This search covers 11 crystals of space group P4/mmm. The target mean nearest-neighbour distance is 2.9201 Å, within 0.0300 Å. Candidates are calculated one after the other with PBE in VASP 6.6.1. The candidates, with their known mean atomic mass:

| candidate | mean atomic mass (u) |
|---|---|
| Hf2InAgO6 | 67.6 |
| RbHg4As3 | 139.1 |
| VCuSO2 | 35.7 |
| Sr2TaInO6 | 56.7 |
| Fe2Si5 | 36.0 |
| Sr2TaSbO6 | 57.4 |
| Li2NbSbO6 | 32.5 |
| MnFe2Co9 | 58.1 |
| DyY2ClO4 | 55.0 |
| MgSnSe2 | 75.2 |
| Sr2ZrTiO6 | 41.0 |

Earlier results for crystals of space group P4/mmm show a trend. Those with a higher mean atomic mass mostly have a larger mean nearest-neighbour distance. This guides the choice of candidates. The first candidate, VCuSO2, gives 2.0990 Å. The last result is too low, so the search moves to a higher mean atomic mass. RbHg4As3 (139.1 u) gives 2.9111 Å. This crystal is the one sought. The search ends.